### Finding a crystal with a set band gap among crystals of space group Fd-3m that contain oxygen

Of 11 crystals of space group Fd-3m that contain oxygen, we looked for one with a band gap of 5.52 eV to within 0.10 eV, calculating the band gap with PBEsol in the unnamed code for one candidate at a time. Each candidate's volume per atom, taken from earlier calculations, is given in the table.

| candidate | volume per atom (Å³) |
|---|---|
| Ni3O4 | 9.17 |
| Ti2Sb2O7 | 11.90 |
| Mn3O4 | 9.86 |
| Si2Sb2O7 | 10.47 |
| Mn2Sb2O7 | 11.18 |
| SiO2 | 17.09 |
| Sn2Bi2O7 | 13.62 |
| CsOs2O6 | 14.46 |
| Gd2Ti2O7 | 11.79 |
| Lu2Hf2O7 | 12.51 |
| La2Sn2O7 | 13.90 |

In earlier results for crystals of space group Fd-3m that contain oxygen, the band gap was mostly larger when the volume per atom was larger. The candidates were chosen with this in mind.

The first candidate was Mn2Sb2O7, with a band gap of 0.34 eV.

Too low: the next choice was SiO2, whose volume per atom was larger at 17.09 Å³. The result was 5.49 eV.

This was the crystal being looked for, and the search ended there.